Among 10 crystals that contain cadmium, we look for one with a longitudinal speed of sound within 0.07 km/s of 4.19 km/s. Calculations with MACE-MPA-0 in MACE are run for one candidate at a time. For each candidate the volume per atom is already known from earlier calculations:

```json
[
  {"candidate": "Mg2CdSe2S", "structure": "Imm2", "volume per atom (Å³)": 26.81},
  {"candidate": "Cd4SeS3", "structure": "P-43m", "volume per atom (Å³)": 27.22},
  {"candidate": "Mn3Cd2Re3Ge4", "structure": "Cmmm", "volume per atom (Å³)": 17.69},
  {"candidate": "LaCd2SbO6", "structure": "R-3", "volume per atom (Å³)": 14.57},
  {"candidate": "Cd4TeSe3", "structure": "P-43m", "volume per atom (Å³)": 31.80},
  {"candidate": "CdSnS3", "structure": "R-3", "volume per atom (Å³)": 22.68},
  {"candidate": "TiCdN2", "structure": "I-42d", "volume per atom (Å³)": 14.11},
  {"candidate": "Zn2Cd2HgS5", "structure": "R3m", "volume per atom (Å³)": 23.95},
  {"candidate": "Mg3Zn2CdSe6", "structure": "P3m1", "volume per atom (Å³)": 26.51},
  {"candidate": "Mg6CdTe5Se2", "structure": "R3m", "volume per atom (Å³)": 32.55}
]
```

The choice is guided by earlier results for crystals that contain cadmium, in which a larger volume per atom mostly comes with a lower longitudinal speed of sound. Our first choice is Zn2Cd2HgS5, and its longitudinal speed of sound is 4.01 km/s. The result is below the target. We therefore turn to a crystal with a smaller volume per atom, namely Mn3Cd2Re3Ge4 (17.69 Å³), and obtain 4.43 km/s. A straight line through the last two results puts the target at a volume per atom of about 21.27 Å³. Among the remaining candidates, CdSnS3 comes nearest, with 22.68 Å³, and gives 4.14 km/s. The search is therefore complete after three runs, and this crystal is the answer.